Sought here is the biaxial strain in the (0001) plane at which GeTe (R3m) attains a band gap of 0.33 eV, within 0.01 eV, as calculated with PBE in Elk. All calculations use structures relaxed beforehand with PBEsol. Runs are restricted to -1.5, -0.75, 0, +0.75 and +1.5 %, and no intermediate settings can be computed.

The search begins at 0 %, which gives 0.41 eV. Too high so far. A single run cannot show the direction, so the next run is at -1.5 %, which gives 0.22 eV. The last two runs, joined by a straight line, point to about -0.63 %. Taking the nearest setting, -0.75 %, gives 0.33 eV. With this, the search is complete after three runs.